Which of 8 crystals of space group Cm had a mean nearest-neighbour distance of 2.688 Å, to within 0.030 Å, was determined by calculating one candidate at a time with PET-OMAD-S in UPET.

For all candidates, the mean atomic mass had been known in advance:

| candidate | mean atomic mass (u) |
|---|---|
| YGaInN3 | 52.58 |
| InB2SbN2 | 47.70 |
| Hf2SiGe3N8 | 51.07 |
| Al4Ga3InN8 | 34.00 |
| Ga6AsP5 | 54.01 |
| GaIn4BP6 | 60.47 |
| Cd6HgTe6Se | 122.83 |
| In6AsP5 | 76.56 |

Among crystals of space group Cm, a higher mean atomic mass had mostly gone with a larger mean nearest-neighbour distance in earlier results, and the candidates were chosen accordingly.

The search started with Al4Ga3InN8, for which the result was 1.916 Å. This was too low, so a crystal with a higher mean atomic mass came next: In6AsP5, with 76.56 u. It gave 2.551 Å. The value lay below the target. Cd6HgTe6Se, with a higher mean atomic mass of 122.83 u, was calculated next and gave 2.762 Å. After three runs, the search was closed with no crystal found. The guiding rule and the earlier results placed the mean atomic mass of the wanted crystal between 76.56 u and 122.83 u. No candidate left to try lay in this interval. The nearest value obtained was 2.762 Å, for Cd6HgTe6Se.